**Finding the biaxial strain in the (0001) plane at which GaAlAs2 (P3m1) reaches a target density**

To locate the biaxial strain in the (0001) plane at which GaAlAs2 (P3m1) attains a density of 4.486 g/cm³ within 0.008 g/cm³, we performed GFN1-xTB calculations in tblite at several settings. Only the settings -2.4, -1.6, -0.8 and 0 % are admissible in the runs, which means that the search proceeds over these values alone.

Starting at −2.4 %, we obtain 4.650 g/cm³. As the current result is too high and stretching a crystal usually lowers its density, the search continues on the side this indicates, with −0.8 %. That run gives 4.541 g/cm³. The linear estimate from the last two runs places the target at roughly +0.01 %, so the next run is made at 0 %, the nearest setting available. It gives 4.487 g/cm³. That is close enough to the target, so the search stops at this point, having taken three runs.